Which of 11 crystals of space group P1 has a band gap of 3.6 eV, within 0.1 eV? The band gap is calculated with MS2 in VASP 6.6.1, one candidate at a time. Before these calculations, the structures were relaxed with PBE.

Each candidate's mean atomic mass is known beforehand and is shown in the following table.

```
candidate      mean atomic mass (u)
Al2In4As5P                     76.6
HfSi2SnO8                      40.1
AlGaIn2As2P2                   67.3
Co2Ni2Si3Ge                    49.0
Cs2Ga2Te3S                    102.5
Sr4Hf4Pb4BiAs                 155.5
Cs2Ga2TeS3                     78.6
ZrSi2SnO8                      32.8
SiGeN2O                        28.9
Al5In3O12                      33.6
Hf2NbWO8                       63.5
```

Since earlier results for crystals of space group P1 show that those with a higher mean atomic mass mostly have a smaller band gap, the mean atomic mass of each candidate offered a guide to where its band gap would lie. For the first candidate, Al5In3O12, the calculated band gap is 2.9 eV. The result is too low. Turning to a lower mean atomic mass, the next candidate is SiGeN2O (28.9 u), which gives 3.8 eV. The result lies above the target. The next candidate therefore has a higher mean atomic mass: ZrSi2SnO8, at 32.8 u, which gives 3.6 eV. The search ends here, as this crystal is the one that was looked for.